We search for the biaxial strain in the (100) plane that brings the density of ScInCu2O4 (C2/m) to 5.00 g/cm³ ± 0.01 g/cm³. All runs use PBE+U in SIESTA. The choice of setting is limited to 0, +1.2, +2.4 and +3.6 %.

The search begins at 0 %, which gives 5.25 g/cm³. The current result is too high. It is known that stretching a crystal usually lowers its density. This points to +2.4 %, which gives 5.08 g/cm³.

A straight line through the last two runs reaches the target at about +3.5 %. The nearest available setting is +3.6 %. It gives 5.00 g/cm³. The result meets the target of 5.00 g/cm³ within the tolerance. The search ends after three runs.

All runs described above are listed here in order.

| strain (%) | density (g/cm³) |
|---|---|
| 0 | 5.25 |
| 2.4 | 5.08 |
| 3.6 | 5.00 |